## Candidates for a given substitution energy from point defects in crystals that contain palladium

The goal is to find, among 12 point defects in crystals that contain palladium, a crystal with a substitution energy of 0.34 eV. A deviation of 0.06 eV is accepted. The substitution energy of each candidate is computed separately with PBE in VASP. Earlier calculations provide one change in volume per atom per candidate. The table lists these values.

```
candidate	crystal structure	defect	change in volume (%)
ZnPd	P4/mmm	Pt-doped, cell of 32 atoms	0.068
PdIrGe	P-62m	Si-doped, cell of 27 atoms	-0.619
SrZnPdSi2	I-4m2	Au-doped, cell of 25 atoms	0.743
Pd2Ir	CdI2 type	Cu-doped, cell of 27 atoms	-0.371
Ni3Pd3Si2Ge	P-6	Zn-doped, cell of 27 atoms	0.794
Pd4Si3Ge	R3	Sn-doped, cell of 32 atoms	1.508
PdS2	Pa-3	Te-doped, cell of 24 atoms	2.859
Pd6Si2Ge	P3	Bi-doped, cell of 27 atoms	3.680
ZnAl4Pd	I422	Sn-doped, cell of 24 atoms	3.518
HfPdSi	Pnma	Al-doped, cell of 24 atoms	0.825
Ti2PdPtSi2	Pmn2_1	As-doped, cell of 24 atoms	0.856
FePd	R-3m	Co-doped, cell of 32 atoms	-0.230
```

Within point defects in crystals that contain palladium, the changes in volume per atom and substitution energies from earlier results mostly rise together. A larger change in volume per atom thus points to a higher substitution energy. This guides which candidate is tried next.

The calculation for Bi-doped Pd6Si2Ge comes first. It yields 1.72 eV. The target is lower than this result. A candidate with a smaller change in volume per atom is therefore chosen. Au-doped SrZnPdSi2, at 0.743 %, gives -0.38 eV. From a linear estimate through the last two points, the target lies at a change in volume per atom of about 1.750 %. Sn-doped Pd4Si3Ge, at 1.508 %, comes closest and returns 0.26 eV. The result falls short of the target. So we choose Te-doped PdS2, whose change in volume per atom is larger at 2.859 %. Its result is 0.27 eV. Too low, so we move to a larger change in volume per atom. The candidate is Sn-doped ZnAl4Pd, at 3.518 %. The calculation yields 1.21 eV. The search does not find the wanted crystal. Its change in volume per atom is expected between 2.859 % and 3.518 %, according to the results and the guiding rule. No untried candidate has a change in volume per atom in that interval. The best result so far belongs to Te-doped PdS2, with 0.27 eV. This conclusion rests on five runs in total.